# Finding the biaxial strain in the (0001) plane at which GaIn2N3 (P-3m1) reaches a set volume per atom

Question: at which biaxial strain in the (0001) plane does the volume per atom of GaIn2N3 (P-3m1) reach 11.955 Å³, within 0.030 Å³? I answer it with PBEsol calculations in Quantum ESPRESSO. The settings available to me are 0, +1, +2 and +3 %, and no others.

Run 1, at 0 %, gives 11.458 Å³.
Stretching a crystal usually gives it more volume. With the current value too low, that points me to +1 %, and the run there gives 11.630 Å³.
A straight line through the last two runs reaches the target at about +2.9 %. The nearest available setting is +3 %, which gives 11.976 Å³.
This is close enough to 11.955 Å³, and the search ends.

Table of all runs so far, in the order made:

\begin{tabular}{lr}
\hline
strain (\%) & volume per atom (Å³) \\
\hline
0 & 11.458 \\
1 & 11.630 \\
3 & 11.976 \\
\hline
\end{tabular}